Finding the biaxial strain in the (001) plane that gives BaSrTi2O6 (I4mm) the wanted mean nearest-neighbour distance

Using VASP 6.6.1 with PBEsol, I searched for the biaxial strain in the (001) plane at which the mean nearest-neighbour distance of BaSrTi2O6 (I4mm) comes to 2.0445 Å, within 0.0040 Å. The settings we could run are -2.4, -1.2, 0, +1.2 and +2.4 %. Nothing in between was computed.

At 0 % the result is 2.0835 Å.

The value so far is too high. Since stretching a crystal usually moves its atoms apart, the next run goes to -2.4 %, which gives 2.0431 Å. This one is inside the tolerance, and the search ends with two runs.